## Matching a wanted minimum optical phonon frequency within a set of crystals that contain cobalt

The question is which of 12 crystals that contain cobalt has a minimum optical phonon frequency of 149.0 cm⁻¹, within 5.0 cm⁻¹. We calculate the minimum optical phonon frequency one candidate at a time, with BEEF-vdW in VASP 6.6.1. From earlier calculations we already know the volume per atom of every candidate. They are collected here.

```
candidate   structure  volume per atom (Å³)
Fe2CoSi         F-43m                11.047
ZnFeCo2       Heusler                11.737
Ti3Co4         I4/mmm                13.252
TaCo2Ru        P4/mmm                13.090
NbAl5Co4       P4/mmm                12.650
FeCo2Pb       Heusler                14.544
Al4Co2AgRu     I4/mmm                13.272
Fe2CoPb         F-43m                14.519
Fe2CoSn         F-43m                13.548
Fe2CoGe         F-43m                11.739
GaFe2Co         F-43m                11.927
In2Co          P4/mmm                20.241
```

We are guided by earlier results for crystals that contain cobalt, in which those with a larger volume per atom mostly show a lower minimum optical phonon frequency.

The first candidate is In2Co, and its minimum optical phonon frequency comes out as 70.7 cm⁻¹. Since the value is too low, we pick a candidate with a smaller volume per atom. That is FeCo2Pb, at 14.544 Å³, which yields 143.0 cm⁻¹. A straight line through the last two results puts the target at a volume per atom of about 14.071 Å³. Of the remaining candidates, Fe2CoPb comes nearest (14.519 Å³), and it gives 146.3 cm⁻¹. This is the crystal we were looking for, and the search ends here.